We ask which of 13 crystals of space group R-3m that contain nitrogen has a density of 14.14 g/cm³, within 0.30 g/cm³. We compute the density for one candidate at a time with PBEsol in VASP.

For guidance, the known mean atomic mass of each candidate appears below.

| candidate | mean atomic mass (u) |
|---|---|
| ZrTi4N5 | 35.3 |
| HfNbN2 | 74.9 |
| ZrNb6N7 | 53.3 |
| TiTa2Nb2N5 | 66.6 |
| Hf4TiN5 | 83.2 |
| Al3NO3 | 20.4 |
| Zr5SiN8 | 42.6 |
| Hf7CN6 | 96.1 |
| TiNb6N7 | 50.2 |
| VCr4N5 | 32.9 |
| TiPbN2 | 70.8 |
| Hf5B4N | 95.0 |
| HfNb6N7 | 59.6 |

The choice of candidates follows a trend in earlier results for crystals of space group R-3m that contain nitrogen. There, a higher mean atomic mass mostly comes with a higher density.

Our first candidate, Hf5B4N, yields 11.97 g/cm³. Since the value is below the target, we try Hf7CN6, with a higher mean atomic mass of 96.1 u. This gives 13.93 g/cm³. This lies within the tolerance, so this crystal is the one looked for.